# In-plane stress of ScGaO3 (R32) as a function of biaxial strain in the (0001) plane

We sought the biaxial strain in the (0001) plane at which the in-plane stress of ScGaO3 (R32) reaches 4.7 GPa within 0.9 GPa, using SevenNet-l3i5 calculations in SevenNet 0.13.0. Calculations are available only at the following settings: -2.4, -1.2, +1.2 and +2.4 %.

An initial calculation at +2.4 % yields 8.1 GPa.

Because more stretching needs more tensile stress, a value that is too high indicates on which side the target lies. The next run was therefore made at -1.2 % and yielded -4.4 GPa.

Drawing a straight line through the two most recent runs gives an estimate of about +1.4 %. The nearest setting available is +1.2 %, which yields 4.1 GPa.

This lies within the tolerance of the target value, and the search therefore stops here.